At which pressure does the density of CuBr (zinc blende) reach 5.33 g/cm³, within 0.01 g/cm³? Calculations with SevenNet-0 in SevenNet answer this question. Calculations can only be run at 0, 0.5, 1, 1.5 and 2 GPa.

Starting at 1 GPa, the calculation yields 5.25 g/cm³. Because pressure raises the density, a value that is too low calls for a move toward 2 GPa. The run there gives 5.33 g/cm³. That is close enough to 5.33 g/cm³, so the search stops after two runs.